Target: a density of states near the Fermi level of 0.595 states/eV per atom for Ti2SiPb (P-6m2), to within 0.006 states/eV per atom. Variable: biaxial strain in the (0001) plane. Calculations: PBE, CP2K 2026.2. Calculations are available only at -1.5, -1, -0.5 and 0 %.

The first run, at −1.5 %, gives 0.648 states/eV per atom. The value from the first run, taken at the outermost setting, was too high. This left one side of the range open, and −1 % was tried next, with the result 0.606 states/eV per atom. The target has not yet been reached in this direction. At −0.5 %, further on, the value is 0.574 states/eV per atom. The target 0.595 states/eV per atom lies between the results for −1 % and −0.5 %, which are adjacent settings. Neither is within the tolerance. Of the two, −1 % is closer (0.606 states/eV per atom). A straight line between them gives about −0.83 % for the target.